Calculations with VASP 6.6.1 at the PBEsol level are used to find the pressure at which Ta2Al3C4 (P6_3/mmc) has a lattice parameter c of 21.156 Å ± 0.020 Å. The permitted settings are 0, 2.5, 5, 7.5 and 10 GPa. No other values can be requested.

A first calculation at 10 GPa gives 21.077 Å. The current value is too low. Since pressure usually shortens the lattice parameters, the next setting is 7.5 GPa, which gives 21.162 Å. The result matches 21.156 Å within the tolerance. The search ends after two runs.